## Screening crystals with the rock-salt structure by their effective hole mass

This search asks which of 8 crystals with the rock-salt structure reaches an effective hole mass of 0.17 mₑ, within 0.04 mₑ. We use optB88-vdW in SIESTA and calculate one candidate at a time. We begin with what earlier calculations tell us: the band gap of every candidate, shown in the table below.

```
candidate  band gap (eV)
KI                   4.1
NaBr                 4.3
LiCl                 6.4
BaS                  2.3
KCl                  5.3
PbS                  0.6
KBr                  4.6
BaTe                 2.1
```

A useful guide here comes from earlier results for crystals with the rock-salt structure. In these, a larger band gap is mostly found together with a larger effective hole mass, and we chose candidates accordingly.

We begin the search with KBr and obtain an effective hole mass of 1.25 mₑ. That lies above the target, so we move to PbS, which has a smaller band gap of 0.6 eV. The calculation gives 0.16 mₑ. This crystal fulfils the target of 0.17 mₑ. It is the one we were looking for, found after two runs.